We want the band gap of Zn2GeSnO6 (R3) at 2.337 eV, within 0.030 eV, and need the biaxial strain in the (0001) plane that gets us there. Method: PBE+rVV10L, program: VASP 6.6.1. Before these calculations, all structures had been relaxed with LDA. The available settings are limited to -2.4, -1.2, 0, +1.2 and +2.4 %, and the answer must be sought among these.

At +1.2 % the first run comes out at 1.929 eV. That falls short, but one run isn't enough to pick a direction. At -1.2 % we get 2.223 eV. Drawing a straight line through the last two points puts the target near -2.1 %. So next is -2.4 %: 2.341 eV. That is within the tolerance, so the search stops here after three runs.

All runs so far, in the order we ran them:

| strain (%) | band gap (eV) |
|---|---|
| 1.2 | 1.929 |
| -1.2 | 2.223 |
| -2.4 | 2.341 |